For AlAs (zinc blende), the biaxial strain in the (111) plane was sought at which the electronic permittivity equalled 9.776 to within 0.020. All runs used PBEsol in VASP 6.6.1. No runs could be made outside the settings -2, -1, 0, +1 and +2 %.

Run one was done at 0 % and gave 9.547.
The first value was below the target. A probe at -2 % was made next and yielded 9.424.
That step was in the wrong direction. A run at +1 % on the opposite side followed and returned 9.651.
A straight-line estimate through the last two results gave roughly +2.7 %. Rounded to the nearest available setting, +2 %, this yielded 9.785.
The tolerance was met, and the search ended here.